Selection of a crystal from crystals of space group I4/mmm by its maximum zone-centre phonon frequency without LO shift

A maximum zone-centre phonon frequency without LO shift of 546.95 cm⁻¹, with a tolerance of 20.00 cm⁻¹, is to be found among 14 crystals of space group I4/mmm. Each candidate is calculated separately with MACE-MPA-0 in MACE.

Values of volume per atom known from earlier calculations are listed below for each candidate:

| candidate | volume per atom (Å³) |
|---|---|
| SrFePbBi | 28.33 |
| NaIn2 | 26.95 |
| Hf2CrCN2 | 10.76 |
| Sr4TaNbAl2O12 | 12.49 |
| CuAuSn | 18.87 |
| PrPd2Sb2 | 23.00 |
| ThCo2Si2 | 15.61 |
| NiCu3 | 11.69 |
| Sr4N2O | 21.82 |
| HfW2N3 | 11.08 |
| K2PdF4 | 17.85 |
| Ga2InC2 | 13.74 |
| Cd5Se4O | 21.98 |
| TiAl2Ni | 13.77 |

The choice was guided by a trend seen in earlier results for crystals of space group I4/mmm: a larger volume per atom mostly comes with a lower maximum zone-centre phonon frequency without LO shift. The search begins with PrPd2Sb2. Its maximum zone-centre phonon frequency without LO shift comes out as 191.85 cm⁻¹. This is too low, so a crystal with a smaller volume per atom is taken next: Ga2InC2, with a volume per atom of 13.74 Å³. It gives 397.25 cm⁻¹. The value is too low. A candidate with a smaller volume per atom, HfW2N3 at 11.08 Å³, was calculated next and yields 542.73 cm⁻¹. This crystal is thus the one that was sought, found after three runs.